The target is a density of states near the Fermi level of 0.702 states/eV per atom for TaWTe4 (P-6m2), with a tolerance of 0.008 states/eV per atom, and the setting to be varied is the biaxial strain in the (0001) plane. The calculations are done with rev-vdW-DF2 in Quantum ESPRESSO 7.5. It should be kept in mind that the runs are restricted to the settings -3, -2, -1 and 0 %.

The search begins at 0 %, where the result is 0.544 states/eV per atom. The search began at one of the two extreme settings, and the value obtained there was too low. This leaves only the settings on a single side as options, and -2 % was run next. It gave 0.627 states/eV per atom.

By a linear estimate from the two most recent runs, the target lies at about -3.8 %. The calculation at the nearest available setting, -3 %, gives 0.703 states/eV per atom. The value now agrees with the target of 0.702 states/eV per atom within the tolerance, and the search is complete after three runs.